Crystals with the rock-salt structure with a prescribed density of states near the Fermi level

Which of the 10 crystals with the rock-salt structure has a density of states near the Fermi level of 0.438 states/eV per atom, within 0.010 states/eV per atom, is found by calculating candidates in turn with vdW-DF-C09 in SIESTA 5.4.2.

For each candidate, the mean atomic mass is already available:

```
candidate  mean atomic mass (u)
InTe                     121.21
ScS                       38.51
TiC                       29.94
TiN                       30.94
GaBi                     139.35
BiSe                     143.98
SnAs                      96.82
NbN                       53.46
SnSb                     120.23
TiSi                      37.98
```

The choice is guided by earlier results for crystals with the rock-salt structure: in these, a higher mean atomic mass mostly comes with a higher density of states near the Fermi level. GaBi is calculated first and gives 0.582 states/eV per atom. Too high, so a lower mean atomic mass is chosen: SnAs, at 96.82 u. Result: 0.317 states/eV per atom. Linear estimate: mean atomic mass about 116.24 u. Nearest remaining candidate: SnSb, 120.23 u. Result: 0.440 states/eV per atom. This is the crystal that was looked for. The search took three runs.